We look for the thickness of a film with (110) faces that brings the mean nearest-neighbour distance of Al2RhIr (P4/mmm) to 2.557 Å, with a tolerance of 0.001 Å. The calculations use PET-OMat-S as implemented in UPET 0.3.1. We can run calculations at 4.2, 6.3, 8.4 and 10.5 Å, and at no other settings.

A first calculation at 6.3 Å yields 2.567 Å.

This is too high, and a single run does not show which way to go, so a second run follows at 4.2 Å. It gives 2.575 Å.

The result went in the wrong direction. A run at 10.5 Å, on the other side, gives 2.554 Å.

With the target bracketed by 6.3 Å and 10.5 Å, a run at 8.4 Å is the natural next step, and it gives 2.557 Å.

The result falls within the tolerance, which completes the search in four runs.